The goal is to find, among 8 crystals that contain silver, a crystal with a band gap of 0.630 eV. A deviation of 0.040 eV is accepted. The band gap of each candidate is computed separately with r2SCAN+D3(BJ) in GPAW. All calculations start from structures that HSE06 had already relaxed.

Below, the candidates are listed with their known mean atomic mass.

| candidate | structure | mean atomic mass (u) |
|---|---|---|
| Al2GaAg3S6 | P31m | 53.3 |
| AgGaS2 | P3m1 | 60.4 |
| AlAgS2 | I-42d | 49.7 |
| CdCuAgSiTe4 | I-4 | 102.8 |
| Al2AgAuS4 | I-4 | 60.9 |
| AlAg2BSe4 | I-4 | 71.2 |
| AlAgS2 | P3m1 | 49.7 |
| AlGa2Ag3S6 | P31m | 56.9 |

For crystals that contain silver, earlier results link the mean atomic mass and the band gap. Where the mean atomic mass is higher, the band gap is mostly smaller. This guides the selection.

The first candidate is Al2GaAg3S6. Its band gap comes out as 1.891 eV.

Too high, so we move to a higher mean atomic mass. The candidate is CdCuAgSiTe4, at 102.8 u. The calculation yields 0.637 eV.

This crystal fulfils the target of 0.630 eV. The search is complete.